The task is to find the biaxial strain in the (001) plane at which CrMo5N6 (C2/m) has a volume per atom of 9.505 Å³, give or take 0.020 Å³. We use PBEsol in VASP and try one setting after another. Only -3, -2, -1 and 0 % are available as settings for the runs, and any answer must be chosen from among them.

At -3 %, the starting point of the search, the result is 9.108 Å³. Because the current value is too low, we need to push it the other way. Here a basic physical fact helps: stretching a crystal usually gives it more volume. Following it, we choose -2 % and obtain 9.235 Å³. If we draw a straight line through the two most recent results, it meets the target near +0.1 %. We therefore run at 0 %, the closest available setting, and get 9.508 Å³. The result lies within the tolerance, which means the search is finished. Reaching 9.505 Å³ took three runs.